We searched for the strain along [11-20] under uniaxial stress at which the band gap of YScIn2N4 (R-3m) equals 2.263 eV to within 0.020 eV. All runs used SCAN as implemented in VASP 6.6.1. Before these calculations, the structures were relaxed with r2SCAN, which is a different method. Runs can be performed at -4.5, -3, -1.5 and 0 %, and at no other setting.

At 0 %, the first calculation gave 2.313 eV. The search began at an extreme setting. That run gave a value above the target. All remaining candidates therefore lie on one side. The next run, at −1.5 %, gives 2.256 eV. This lies within the tolerance of the target value. No further runs are needed.